Goal: a density of 18.6 g/cm³, within 0.4 g/cm³, among 15 crystals that contain iridium. One candidate per run, calculated with PBE in VASP 6.6.1.

The mean atomic mass is available for all candidates beforehand:

```
candidate,structure,mean atomic mass (u)
YIrC2,Amm2,76.3
Fe2PdIr,P4/mmm,102.6
Ir4SiGe,P-6m2,144.9
NbV2IrO8,C2/m,42.9
CrIr3,Cu3Au type,157.2
Ti2NiIrSi2,P2_1/m,67.1
Co2NiIrSi8,R3m,49.5
Ti6PdIr,P-6m2,73.2
Ta2IrRuO8,Cmmm,65.3
PtIrMo6,Pm-3,120.4
MgIrPb2O6,Fm-3m,72.7
CoIr,R-3m,125.6
KGdIr2S6,P4/mmm,77.3
CaIrO3,Cmcm,56.1
CuAgIrRu,P4mm,116.2
```

Within crystals that contain iridium, candidates with a higher mean atomic mass have mostly shown a higher density in earlier results, which directs the selection.

First, MgIrPb2O6 is calculated. Its density is 9.4 g/cm³.

The result lies below the target, so the search moves to a higher mean atomic mass. CrIr3, at 157.2 u, gives 18.7 g/cm³.

This is the crystal being looked for. The search ends after two runs.